# The pressure at which TaAl3 (I4/mmm) reaches the wanted density

I looked for the pressure at which TaAl3 (I4/mmm) has a density of 7.4 g/cm³, within 0.1 g/cm³. The runs used r2SCAN in the unnamed plane-wave code. Keep in mind that the settings are limited to 0, 3, 6 and 9 GPa.

First I tried 0 GPa. The result was 7.0 g/cm³. The value is too low. From physics, pressure raises the density. So the next run uses 3 GPa. The result is 7.1 g/cm³. The step helped but fell short. So I went further, to 6 GPa. That gave 7.2 g/cm³. The value moved the right way but didn't get there. So I pushed on to 9 GPa, which gave 7.4 g/cm³. This lies within the tolerance of the target. The search took four runs.